## Searching crystals of space group R3m for a target elastic constant C12

There are 9 crystals of space group R3m to choose from. We want one with an elastic constant C12 of 91.89 GPa, give or take 3.00 GPa. We calculate one candidate at a time with MACE-MPA-0 in MACE 0.3.16.

For each candidate, the mean nearest-neighbour distance is already known from earlier calculations. The table shows these values.

| candidate | mean nearest-neighbour distance (Å) |
|---|---|
| Hg4Te2SeS | 2.7285 |
| Ga2In5Sb7 | 2.7874 |
| CuGeSbSe | 2.4743 |
| Ta2Ni3Ru2Si8 | 2.4067 |
| Zr2NiPtSn2 | 2.6645 |
| Ga3In2P5 | 2.4369 |
| Mg5Te4S | 2.7075 |
| Hf2NiPtSn2 | 2.6478 |
| InAu2Sn2Pb | 2.9238 |

Among crystals of space group R3m, a larger mean nearest-neighbour distance mostly goes with a lower elastic constant C12. This is known from earlier results. It guided my choice. We start with CuGeSbSe. The result is 36.33 GPa. That value is too low. We move to a smaller mean nearest-neighbour distance and take Ta2Ni3Ru2Si8, whose mean nearest-neighbour distance is 2.4067 Å. The result is 127.00 GPa. Fitting a straight line to the last two results, we expect the target at a mean nearest-neighbour distance of about 2.4329 Å. The best match left is Ga3In2P5, with 2.4369 Å. This gives 47.67 GPa. After three runs, the search did not find the wanted crystal. Its mean nearest-neighbour distance should lie between 2.4067 Å and 2.4369 Å, given the search rule and the results so far. We have no untried candidate with a mean nearest-neighbour distance in that range. Of the crystals we tried, Ta2Ni3Ru2Si8 came closest, with 127.00 GPa.